## Which of the crystals of four elements has the minimum direct gap we want

Out of 11 crystals of four elements, we look for one with a minimum direct gap of 1.64 eV, within 0.10 eV, and compute the minimum direct gap one candidate at a time with PBEsol in VASP.

Earlier calculations tell us the formation energy of all the candidates. Let us write them down.

| candidate | structure | formation energy (eV/atom) |
|---|---|---|
| Y3GeN3O2 | Fmm2 | -2.00 |
| HfTiN2O | Cm | -2.14 |
| MgZn2Cd2Te5 | Imm2 | -0.46 |
| Hf2GeSnO8 | Cmm2 | -2.65 |
| Cs2CdS2O6 | R-3m | -1.62 |
| TiSiSn2O8 | Cmm2 | -2.31 |
| Al2Ag2SeS3 | C2 | -0.71 |
| TiMnAlPt | F-43m | -0.73 |
| NaLiB2F8 | Amm2 | -2.95 |
| KGaTeS | R3m | -0.64 |
| SnPb3Te2Se2 | C2/m | -0.42 |

We lean on a trend from earlier results. In crystals of four elements, the ones with a higher formation energy mostly show a smaller minimum direct gap, and that tells us where to look.

We start with MgZn2Cd2Te5, and its minimum direct gap comes out at 1.06 eV. Too low. We move to a lower formation energy and take Al2Ag2SeS3, whose formation energy is -0.71 eV/atom. It gives 1.63 eV. So this is the crystal we are looking for, and we stop after two runs.